For Sc2SnS4 (P4/mmm), we look for the share of S replaced by N at which the density of states near the Fermi level equals 0.251 states/eV per atom within 0.005 states/eV per atom. Each run uses r2SCAN in VASP. The calculations cover only the settings 0, 6.25, 12.5 and 25 %.

The first run, at 6.25 %, gives 0.263 states/eV per atom. The result lies above the target. Since a single run does not show the direction, we try 12.5 % next and obtain 0.251 states/eV per atom. This lies within the tolerance, and the search ends after two runs.